### Control of minimum direct gap in GeC (zinc blende) by strain along [111] under uniaxial stress

The objective is a minimum direct gap of 3.435 eV for GeC (zinc blende), to within 0.030 eV, by adjusting the strain along [111] under uniaxial stress. Each run is an r2SCAN calculation in the unnamed code. Only the following settings can be evaluated: 0, +1.2, +2.4 and +3.6 %.

The first run, at +1.2 %, gives 3.603 eV. The value is too high, and one run alone does not indicate the direction of change. A second run at +2.4 % gives 3.415 eV. The result is close enough to the target, and the search stops after two runs. Interpolated between the runs, the setting for exactly 3.435 eV is about +2.27 %.